Share of Te replaced by S as a handle on the lattice parameter a of InTe (single layer)

At which share of Te replaced by S does the lattice parameter a of InTe (single layer) reach 4.07 Å, to within 0.02 Å? We answer this with PET-OMAD-S calculations in UPET 0.3.1. Keep in mind that runs can be done only at 0, 16.7, 50, 83.3 and 100 %.

We start at 100 % and obtain 3.85 Å.
An extreme setting was used first, and the result was too low. The remaining candidates all lie on one side of it. Next is 50 %, with a result of 4.07 Å.
This is within the tolerance, so the search ends here.